A search by formation energy among crystals that contain titanium

The task is to find, among 14 crystals that contain titanium, one with a formation energy of -3.5631 eV/atom, within 0.1000 eV/atom. Candidates are calculated one by one with r2SCAN in the unnamed plane-wave code. Earlier calculations give the mean nearest-neighbour distance of each candidate:

```
candidate          mean nearest-neighbour distance (Å)
Ti2CN (Pmmn)                                     2.124
HfTiC2 (I4_1/amd)                                2.216
TiW (Cmmm)                                       2.737
Ti2Nb2CN3 (P4mm)                                 2.125
Ti2NbCN2 (I4/mmm)                                2.129
Ti2Ta (Cmcm)                                     2.773
TiHgPt2 (Heusler)                                2.782
TiTl2F6 (P-3m1)                                  2.107
KTiS2 (P-3m1)                                    2.653
TiNb3C2N2 (P-6m2)                                2.181
SrLaTi2O6 (I-42m)                                2.095
Ti3CoNi4Si4 (Pm)                                 2.337
Ti2W3 (Fmmm)                                     2.727
TiAl2Ag (P3m1)                                   2.798
```

For crystals that contain titanium, a larger mean nearest-neighbour distance mostly goes with a higher formation energy. We use this to pick the next candidate.

The search begins with HfTiC2, whose formation energy is -1.0355 eV/atom. Since the result is too high, the next candidate has a smaller mean nearest-neighbour distance. This is TiTl2F6, with 2.107 Å. Its result: -3.0010 eV/atom. Too high. Next comes a crystal with a smaller mean nearest-neighbour distance, SrLaTi2O6 (2.095 Å). Result: -3.5171 eV/atom. The result is within the tolerance. The search ends with this crystal.